We search for the strain along [001] under uniaxial stress at which the uniaxial stress of Si3Ge3Sn4 (Imm2) reaches -0.638 GPa within 0.070 GPa, using GFN1-xTB calculations in tblite. The available settings are limited to -1.5, -0.75, +0.75 and +1.5 %.

A first run at -0.75 % gives a value of -0.341 GPa.

So far the result is too high. From physics, more stretching needs more tensile stress. This points to -1.5 %, and the run gives -0.660 GPa. This lies within the tolerance of the target, and the search ends here.